Problem: determine the shear strain between [010] and [100] that gives NbMo (Cmmm) a Fermi velocity of 8.08 ×10⁵ m/s ± 0.01 ×10⁵ m/s. Method: LDA, as run in SIESTA 5.4.2. For this question, the available settings are 0, +0.75, +1.5 and +2.25 % only.

The search starts at 0 %. The result there is 8.17 ×10⁵ m/s. An extreme setting was used first, and the value it produced is above the target. Because no setting lies further out, the search proceeds inward to +0.75 %, which gives 8.16 ×10⁵ m/s. Continuing in the same direction, the next run is at +1.5 %, giving 8.12 ×10⁵ m/s. From a linear estimate based on the last two runs, the target should be reached at roughly +2.25 %. The nearest available setting is +2.25 %, so the next run is made there. It gives 8.08 ×10⁵ m/s. This is within the tolerance, so the search ends.